# Which of the crystals that contain zinc has the wanted effective hole mass

The task is to find, among 14 crystals that contain zinc, one with an effective hole mass of 0.12 mₑ, within 0.02 mₑ. Candidates are calculated one by one with GLLB-SC in GPAW 26.7.0. All structures come from an earlier relaxation with HSE06. We start from earlier calculations of the band gap. The table gives it for every candidate.

| candidate | structure | band gap (eV) |
|---|---|---|
| ZnS | P6_3mc | 3.572 |
| V2Zn2O7 | C2/m | 3.919 |
| ZnSiP2 | P-4m2 | 1.574 |
| ZnTe | P6_422 | 0.736 |
| ZnGeP2 | P-4m2 | 0.634 |
| ZnSnAsP | I2_12_12_1 | 0.869 |
| ZnTe | wurtzite | 1.894 |
| Zn3SiGe2P6 | C2 | 0.937 |
| MgZnPbSe3 | P3m1 | 2.413 |
| Mg2ZnCdTe4 | Cm | 2.454 |
| ZnTe | zinc blende | 1.866 |
| ZnHgPbSe3 | P3m1 | 1.297 |
| ZnSnP2 | I-42d | 1.650 |
| ZnBePbSe3 | P3m1 | 1.209 |

Earlier results for crystals that contain zinc show that a larger band gap mostly goes with a larger effective hole mass. This guides the choice among these candidates.

The first candidate is ZnTe (zinc blende). Its effective hole mass comes out at 0.21 mₑ. This is too high. The next candidate should have a smaller band gap. ZnSnP2, at 1.650 eV, gives 0.19 mₑ. The last two results, joined by a straight line, suggest a band gap of about 0.894 eV. Next is ZnSnAsP, whose band gap of 0.869 eV comes nearest. It gives 0.12 mₑ. Its result lies within the tolerance of the target value, 0.12 mₑ. This crystal is the one sought.